Goal: find the strain along [111] under uniaxial stress that gives AlAs (zinc blende) a mean nearest-neighbour distance of 2.4684 Å, to within 0.0020 Å. Each run is a PET-OMat-S calculation in UPET. The available settings are -3, -2, -1 and 0 %. No other settings can be run.

The first run, at 0 %, gives 2.4825 Å. So far the result is too high. We know that stretching a crystal usually moves its atoms apart. This points to -2 %, which gives 2.4562 Å. A straight line through the last two runs reaches the target near -1.1 %. The closest available setting is -1 %, which gives 2.4690 Å. The value is close enough. The search ends after three runs.